Our aim is a lattice parameter a of 4.500 Å for HfTa3C4 (Pm-3m), within 0.002 Å, by choosing the pressure. We find the right setting through PBE calculations done with GPAW 26.7.0. For this question, results are available only for 0, 2.5, 5 and 7.5 GPa.

We begin at 0 GPa, which gives 4.516 Å.

The result is too high. Physics helps with the next choice here: pressure usually shortens the lattice parameters. Following this, we move to 5 GPa, which gives 4.493 Å.

Fitting a straight line to the last two points, we expect the target at roughly 3.5 GPa. The closest available choice, 2.5 GPa, yields 4.504 Å.

The search ends without a matching setting. The settings 2.5 GPa and 5 GPa are neighbours, and the target of 4.500 Å lies between their results, but neither result falls within the tolerance. The closer of the two is 2.5 GPa, with 4.504 Å. A straight line between the two results would reach the target at about 3.4 GPa.